**The change in volume per atom of iridium-doped crystals: looking for a match**

We search 10 iridium-doped crystals for a change in volume per atom of -1.01 %, allowing 0.10 % either way. One candidate at a time, the change in volume per atom is calculated with HSE06 in the unnamed plane-wave code.

Here are the values of distance to the site's neighbours for the candidates, known from earlier calculations.

```
candidate,crystal structure,defect,mean distance to neighbours (Å)
GaSb,zinc blende,"Ir-doped, cell of 32 atoms",2.5351
TiCo2,cubic Laves,"Ir-doped, cell of 24 atoms",2.3998
Au5Sn,R32,"Ir-doped, cell of 24 atoms",2.9136
Ti,hcp,"Ir-doped, cell of 36 atoms",2.8605
AlPt,P2_13,"Ir-doped, cell of 32 atoms",2.5777
TaNO,C2/m,"Ir-doped, cell of 36 atoms",1.9954
AlRu,CsCl type,"Ir-doped, cell of 32 atoms",2.5669
LiLa2FeO6,R-3,"Ir-doped, cell of 40 atoms",1.9410
ZrO2,P4_2/nmc,"Ir-doped, cell of 48 atoms",1.9873
Al2Pt,antifluorite,"Ir-doped, cell of 24 atoms",2.5233
```

Among iridium-doped crystals, a larger distance to the site's neighbours usually goes with a smaller change in volume per atom, according to earlier results. This helps us decide which candidate to try next.

Our first calculation is for Ir-doped ZrO2, with a result of 0.70 %. That is too high, so next we take a crystal with a larger distance to the site's neighbours: Ir-doped Al2Pt, whose distance to the site's neighbours is 2.5233 Å. It gives -0.31 %. From a straight line through the previous two results, the target should sit at a distance to the site's neighbours near 2.8948 Å. The best match left is Ir-doped Au5Sn, whose distance to the site's neighbours is 2.9136 Å, and it gives -0.96 %. This is the crystal we were looking for.